The aim here is to find the biaxial strain in the (001) plane at which the strain normal to the plane of Li2MnCoP2 (P-4m2) equals -0.35 % to within 0.07 %. The calculations use r2SCAN+rVV10 as implemented in the unnamed plane-wave code. Calculations are available only at -1, -0.5, +0.5 and +1 %.

The first run, at -1 %, gives 0.72 %.

So far the value is too high. It is known that a crystal that is stretched in a plane usually gets thinner across it. The next run accordingly used +0.5 % and obtained -0.37 %. With this result inside the tolerance, the search is complete.